Which of 11 crystals of the Cu3Au type has a density of 8.611 g/cm³, to within 0.300 g/cm³? To answer this, candidates are calculated one after another with PET-OMat-S in UPET 0.3.1. For all candidates, the mean atomic mass is available in advance, as shown below.

| candidate | mean atomic mass (u) |
|---|---|
| FeRu3 | 89.76 |
| LaGa3 | 87.02 |
| GdSn3 | 128.34 |
| LaIn3 | 120.84 |
| MgHg3 | 156.52 |
| Mg3Sc | 29.47 |
| AgRu3 | 102.77 |
| LaTl3 | 188.01 |
| ZnAl3 | 36.58 |
| LuAl3 | 63.98 |
| PdRu3 | 102.41 |

Since earlier results for crystals of the Cu3Au type show a higher density mostly where the mean atomic mass is higher, the candidates are chosen with this in view. The first calculation, for PdRu3, gives 12.081 g/cm³. The value is above the target. A lower mean atomic mass is therefore sought, and LuAl3 (63.98 u) is calculated next, giving 5.710 g/cm³. According to a linear estimate based on the last two results, the target corresponds to a mean atomic mass of about 81.48 u. LaGa3, at 87.02 u, is the closest candidate remaining and gives 6.436 g/cm³. This is too low, so a crystal with a higher mean atomic mass is taken next. The choice is FeRu3, with a mean atomic mass of 89.76 u, and it gives 11.416 g/cm³. The screening stops here without a result. Taken together, the computed values and the selection rule indicate a mean atomic mass between 87.02 u and 89.76 u for the wanted crystal, and none of the candidates still untried lies in that range. The value closest to the target of 8.611 g/cm³ was 6.436 g/cm³, obtained for LaGa3.